Tuning the lattice parameter c of TiSi2 (Fddd) by share of Si replaced by Ga

Calculations with SevenNet-l3i5 in SevenNet are used to find at which share of Si replaced by Ga the lattice parameter c of TiSi2 (Fddd) equals 8.7012 Å, within 0.0070 Å. Calculations are available only at 0, 4.17, 6.25 and 25 %.

The search begins at 0 %, which gives 8.5649 Å.
The search began at the end of the range of settings, where the result came out too low. This leaves settings on one side only. With 6.25 % the calculation gives 8.5963 Å.
A linear estimate from the two latest runs gives about 27.1 %. Running at 25 %, the closest available setting, yields 8.7035 Å.
Since the value is now within the tolerance, no further runs are needed. The search took three runs in all.

The following table gives every run mentioned above, listed in the order they were made.

```json
[
  {"share replaced (%)": 0, "c (Å)": 8.5649},
  {"share replaced (%)": 6.25, "c (Å)": 8.5963},
  {"share replaced (%)": 25, "c (Å)": 8.7035}
]
```